The strain normal to the plane of TiAl (P4/mmm) should reach -1.456 % within 0.300 %. The biaxial strain in the (001) plane is varied to find the point. Method: EAM, program: LAMMPS. Calculations can be done for -3, -1.5, +1.5 and +3 % and for no other settings.

Run 1, at -1.5 %: 1.572 %.

Current value: too high. Since a crystal that is stretched in a plane usually gets thinner across it, the search moves toward +3 %. The run at +3 % gives -3.334 %.

A straight line through the last two runs reaches the target at about +1.3 %. The nearest available setting is +1.5 %. It gives -1.629 %.

The value is within the tolerance. The target was -1.456 %. Runs made: three runs.